## Searching among crystals that contain oxygen for a chosen minimum direct gap

In this example we have 9 crystals that contain oxygen and want to find one whose minimum direct gap is 0.94 eV, within 0.10 eV. The minimum direct gap is calculated for one candidate at a time, using r2SCAN+D4 in the unnamed code. For these calculations we started from crystal structures that had been relaxed with r2SCAN. To guide the search, we use the mean atomic mass, which is already known for every candidate and is listed in the following table.

| candidate | mean atomic mass (u) |
|---|---|
| LaBiTe2O (P4/nmm) | 123.8 |
| MgZn2Cd3O6 (P31m) | 49.0 |
| KBa4Sb3O (I4/mcm) | 107.7 |
| AlPO4 (I-4) | 20.3 |
| MgZn3Cd2O6 (P31m) | 45.1 |
| Ga2O3 (R-3c) | 37.5 |
| Mg4Zn3O7 (R-3m) | 29.0 |
| CaSb2O6 (P-31m) | 42.2 |
| AlAgO2 (R-3m) | 41.7 |

Earlier work on crystals that contain oxygen shows a trend that helps here, since a higher mean atomic mass tends to come with a smaller minimum direct gap. Following this trend, we can pick the next candidate more sensibly.

1. To get started, we calculate AlPO4 and obtain 6.50 eV.
2. This is too high, so we next try a crystal with a higher mean atomic mass: LaBiTe2O, whose mean atomic mass is 123.8 u. It gives 0.91 eV.

Since this result falls within the tolerance, we have found the crystal that matches 0.94 eV, after two runs.